Finding the biaxial strain in the (001) plane at which Ti7NiSi8 (Pm) reaches a given volume per atom

I looked for the biaxial strain in the (001) plane at which the volume per atom of Ti7NiSi8 (Pm) comes to 14.20 Å³, within 0.04 Å³, using PBEsol in VASP. Settings other than -2.4, -1.2, 0, +1.2 and +2.4 % cannot be run.

The first run, at +1.2 %, gives 14.38 Å³.

The value so far is too high. Since stretching a crystal usually gives it more volume, the next run was -1.2 %, which gave 14.00 Å³.

The last two runs give a linear estimate of about +0.1 %. The next run is at 0 %, the nearest setting, and gives 14.20 Å³.

This lies within the tolerance of the target, which ends the search.